# Finding the biaxial strain in the (001) plane at which Cs2NaInCl6 (Fm-3m) reaches a chosen strain normal to the plane

For Cs2NaInCl6 (Fm-3m), the task is to find the biaxial strain in the (001) plane at which the strain normal to the plane comes to 0.415 %, give or take 0.080 %. The runs were done with PBEsol in VASP. Since the calculations can only be done at -1.6, -0.8, +0.8 and +1.6 %, the question really comes down to which of these settings gets closest.

At -1.6 %, the starting point, the result is 0.865 %. The current result is too high, and a crystal that is stretched in a plane usually gets thinner across it. Putting those two together, the next setting to try was +0.8 %. It gave -0.401 %. Drawing a straight line through the last two results puts the target at roughly -0.75 %. The closest setting I could use is -0.8 %, and it gives 0.421 %. That is within the tolerance, so the search stops here.